# Crystals that contain silicon: matching a target longitudinal speed of sound

Target: a longitudinal speed of sound of 11.6 km/s, within 0.2 km/s. The candidates are 9 crystals that contain silicon. Their longitudinal speed of sound is calculated one by one with PET-MAD-S 1.6 in UPET. The table below gives the known mean atomic mass of each candidate.

| candidate | structure | mean atomic mass (u) |
|---|---|---|
| ZrSi4C5 | I-4 | 26 |
| Be2SiSnSb3As | P1 | 76 |
| TiSi4GeN8 | Pm | 25 |
| Ti3NbSi4 | Pm | 44 |
| GaSi11 | Cm | 32 |
| WSiGe | I4mm | 95 |
| Si3Ge4Sn2C | R3m | 62 |
| PdPt3Si3Ge | Pm | 106 |
| SiC | P3m1 | 20 |

Among crystals that contain silicon, a higher mean atomic mass mostly goes with a lower longitudinal speed of sound. Earlier results show this. The choice of candidate follows from it.

A first calculation for Be2SiSnSb3As gives 4.7 km/s. That is too low. The next candidate has a lower mean atomic mass. It is SiC, with a mean atomic mass of 20 u. It gives 11.5 km/s. This is the crystal sought. The search is complete.